## W4Si3Ge5 (Imm2): lattice parameter b against pressure

Question: at which pressure does the lattice parameter b of W4Si3Ge5 (Imm2) reach 9.25 Å, within 0.01 Å? We answer this with PBEsol calculations in the unnamed code. Only the settings 0, 5, 10 and 15 GPa are available for runs.

We start at 15 GPa. The result is 9.04 Å. The search stands at a value that is too low. It is known that pressure usually shortens the lattice parameters. Following that, the next setting is 10 GPa. It gives 9.11 Å. From a linear estimate, the target lies at about 0.0 GPa. We pick 0 GPa, the nearest available setting, and get 9.25 Å. This matches 9.25 Å within the tolerance. No further runs are needed.